At which strain along [100] under uniaxial stress does the minimum direct gap of BaTiO3 (Amm2) reach 3.947 eV, within 0.020 eV? This is answered here by calculations with HSE06 in VASP. All structures were first relaxed with PBE. Only then were the listed properties calculated, with a different method. The data set covers the settings 0, +1.5, +3 and +4.5 % and no others.

At +4.5 %, the starting point, the result is 3.856 eV. Run one used an extreme setting and fell short of the target. With only one direction left to try, +3 % came next and gave 3.957 eV. Since this lies within the tolerance, the search is finished.